**Searching crystals of space group C2/m for a target longitudinal speed of sound**

One candidate at a time, PET-OMat-S calculations in UPET give the longitudinal speed of sound of 8 crystals of space group C2/m, until one reaches 8.81 km/s within 0.20 km/s.

Below, the mean atomic mass is listed for each candidate. These values are already known.

```
candidate	mean atomic mass (u)
Ti3V3C2N4	31.37
Li4BrCl3	26.75
Mg2TiMnPt2O8	47.83
MnFeCo2Ni4	57.93
Ca2I3Br	90.13
Si4C	24.87
Ga4Ni3	65.00
Fe3Ni5Pt2	85.12
```

Within crystals of space group C2/m, earlier results link a higher mean atomic mass to a lower longitudinal speed of sound in most cases. This points the search to the next candidate.

We begin with Mg2TiMnPt2O8. Its longitudinal speed of sound comes out as 5.16 km/s. The last value is too low. A lower mean atomic mass points to Si4C, at 24.87 u, which gives 8.94 km/s. The result for Si4C, 8.94 km/s, meets the target of 8.81 km/s after two runs.